Locating the pressure at which ZnPbTe2 (I4/mcm) reaches a target change in volume per atom

Search over pressure for ZnPbTe2 (I4/mcm). Goal: change in volume per atom -6.898 % ± 0.200 %. Each run uses PBEsol in VASP. The available settings are limited to 1, 2, 3 and 4 GPa.

At 1 GPa the result is -1.998 %. Run one sat at the edge of the available settings and came out too high. With one side left to search, 3 GPa is next. Result: -5.381 %. A straight line through the last two runs reaches the target at about 3.9 GPa. The nearest available setting, 4 GPa, gives -6.849 %. The target was -6.898 %. This result is within tolerance, and the search stops here.